# Selection of films with (11-20) faces that contain selenium by electron affinity

The question considered here is which of 11 films with (11-20) faces that contain selenium has an electron affinity of 3.850 eV, within 0.060 eV. The electron affinity is calculated for one candidate at a time with HSE06@PBE in GPAW. Before these calculations, the structures were relaxed with a different method, r2SCAN. Earlier calculations provide the band gap for every candidate. These values are given in the following table.

| candidate | crystal structure | film | band gap (eV) |
|---|---|---|---|
| Sn3TeSe2(11-20) | P-3m1 | 8.7 Å | 1.145 |
| Zn2TeSe(11-20) | P3m1 | 8.4 Å | 2.735 |
| GeSnTeSe(11-20) | R3m | 10.5 Å | 0.864 |
| Zn2CdSeS2(11-20) | P3m1 | 5.9 Å | 2.977 |
| CdSe(11-20) | wurtzite | 4.3 Å | 2.950 |
| Cd2TeSe(11-20) | P3m1 | 8.9 Å | 2.169 |
| Ca2TeSe(11-20) | R3m | 9.5 Å | 3.204 |
| Ca3SeS2(11-20) | P-6m2 | 8.0 Å | 3.166 |
| MgCdSe2(11-20) | R3m | 4.3 Å | 3.321 |
| ZnBeCdSe3(11-20) | P3m1 | 7.9 Å | 2.850 |
| MgHgSe2(11-20) | R3m | 8.6 Å | 2.173 |

The choice follows a trend seen in earlier results for films with (11-20) faces that contain selenium, in which a larger band gap mostly goes with a smaller electron affinity.

1. The first candidate is Zn2CdSeS2(11-20), for which the electron affinity comes out as 3.603 eV.
2. Being too low, this result points to a crystal with a smaller band gap. The choice falls on Zn2TeSe(11-20) (2.735 eV), which yields 3.304 eV.
3. Against the expected tendency, Zn2TeSe(11-20) lies further from the target. Evidently the band gap does not determine the result alone. The search proceeds. A smaller band gap is called for, as the last value was too low. For Cd2TeSe(11-20), with a band gap of 2.169 eV, the calculation gives 3.873 eV.

Its value lies within the tolerance, and this crystal is accordingly the one that was sought. The search required three runs.